We want the mean nearest-neighbour distance of Sn3Se4S2 (single layer) to be 2.6345 Å, give or take 0.0200 Å. The setting we change is the share of Se replaced by O. Each run is an r2SCAN+D3(BJ) calculation in VASP. Keep the available settings in mind. They are 0, 25, 50, 75 and 100 %, and nothing in between.

The first run, at 25 %, gives 2.4155 Å. Too low. We do not yet know which way the setting should move. A second run at 75 % gives 2.2534 Å. Wrong direction. We go to the other side, to 0 %, and get 2.6310 Å. This is close enough to the target of 2.6345 Å, and we stop after three runs.